Goal: find the biaxial strain in the (0001) plane at which the band gap of Se (P3_221) is 0.877 eV, give or take 0.007 eV. The calculations are done with PBE+D3(BJ) in GPAW 26.7.0. These calculations start from structures that had already been relaxed with r2SCAN+D3(BJ). The available settings are -1, -0.5, 0, +0.5 and +1 %, and no others can be run.

We start at 0 % and get 0.838 eV. That falls short of the target. To see which way to go we need a second run, at +0.5 %, and it gives 0.873 eV. That lands within the tolerance, so we are done after two runs.